The target is a bulk modulus of 77.9 GPa, with a tolerance of 10.0 GPa, and the candidates are 9 crystals of two elements. Their bulk modulus is calculated individually with LDA in GPAW 26.7.0. Values of the volume per atom are available for every candidate from prior calculations. They are given in the table.

| candidate | volume per atom (Å³) |
|---|---|
| TaMo (CsCl type) | 15.94 |
| Cu2Se (antifluorite) | 15.15 |
| MnFe2 (CdI2 type) | 9.80 |
| MoS2 (P6_3/mmc) | 16.90 |
| InPt3 (Cu3Au type) | 15.52 |
| InTe (rock salt) | 28.07 |
| MgS (wurtzite) | 21.83 |
| Si3Sn (R-3m) | 22.70 |
| VRh3 (Cu3Au type) | 13.01 |

Within crystals of two elements, those with a larger volume per atom have in earlier results mostly shown a lower bulk modulus. The next candidate is chosen with this in mind. Starting with VRh3, one obtains 303.4 GPa. This is too high, so a crystal with a larger volume per atom is taken next: Si3Sn, with a volume per atom of 22.70 Å³. It gives 78.7 GPa. Since this crystal matches the target of 77.9 GPa, the search concludes with it.